The goal is a band gap of 0.45 eV for LiCr2InF8 (I422), give or take 0.01 eV. The question is what biaxial strain in the (001) plane gets there. We use PBE calculations in Quantum ESPRESSO 7.5 to find out. Runs were possible at a fixed set of settings only. These were -2.4, -1.2, 0, +1.2 and +2.4 %.

The first run is at 0 %. It gives 0.41 eV. The result is below the target. We need a second point to learn the direction. At +1.2 %, we get 0.38 eV.

A straight line through the last two runs hits the target at about -1.6 %. The nearest available setting is -1.2 %. It gives 0.45 eV. That is within the tolerance, and the search ends.